We look for the biaxial strain in the (0001) plane that brings the strain normal to the plane of Zn2SeS (P3m1) to -0.9 %, with a tolerance of 0.1 %, using r2SCAN calculations in VASP. Calculations can only be run at the following settings: -1.6, -0.8, +0.8 and +1.6 %.

Starting at +0.8 %, we obtain -0.4 %. Our value is too high. It is known that a crystal that is stretched in a plane usually gets thinner across it, so the search continues with +1.6 %. This gives -0.9 %. This is within the tolerance, so the search stops here.